Task: find the biaxial strain in the (001) plane at which the mean nearest-neighbour distance of Ru2BrCl5 (Amm2) reaches 2.3850 Å, within 0.0009 Å. Each trial is a rev-vdW-DF2 calculation in CP2K 2026.2. You may choose from -3, -1.5, 0, +1.5 and +3 %, and no other settings are possible.

Starting at -3 %, the result is 2.3756 Å.

So far the result is too low, and it is known that stretching a crystal usually moves its atoms apart. The search therefore continues with 0 % and obtains 2.3850 Å. With this, the result is within the tolerance and we stop after two runs.